From 15 crystals that contain silicon, a crystal is to be identified whose minimum direct gap is 0.503 eV, within 0.100 eV. The minimum direct gap is obtained one candidate at a time from LDA calculations in VASP 6.6.1. The structures entering these calculations were taken from an earlier relaxation with PBE. The following table gives the mean atomic mass of all candidates, as known beforehand.

| candidate | mean atomic mass (u) |
|---|---|
| Si3N4 (Fd-3m) | 20.04 |
| Si4Ge (R-3m) | 36.99 |
| Si5Ge (Imm2) | 35.51 |
| Si3GeO8 (Immm) | 23.74 |
| HfSi3O8 (Immm) | 32.56 |
| Mg2SiSnN4 (I-4) | 31.43 |
| Si2Sn (C2/m) | 58.29 |
| Si2Ge (P3m1) | 42.93 |
| Si7Ge3 (Cm) | 41.45 |
| YScSi2O7 (C2) | 27.46 |
| In2SiGeO7 (Cm) | 40.21 |
| TiSiN2O (Cm) | 23.99 |
| GeSiC2 (R3m) | 31.18 |
| Si4SnC5 (R3m) | 29.11 |
| Si3Ge (P2/m) | 39.22 |

Among crystals that contain silicon, the minimum direct gap has in earlier results mostly fallen as the mean atomic mass rises, and the search is guided accordingly. The first crystal calculated is Si5Ge, with a result of 0.956 eV. Since the value is too high, a candidate with a higher mean atomic mass is chosen, namely In2SiGeO7 (40.21 u). The calculation gives 2.150 eV. For In2SiGeO7, the result moved in the wrong direction, which shows that the mean atomic mass is not the sole guide. The search is continued. To lower the result, the search moves to a higher mean atomic mass: Si2Sn, with 58.29 u, gives 0.505 eV. This crystal therefore satisfies the condition, and the search ends after three runs.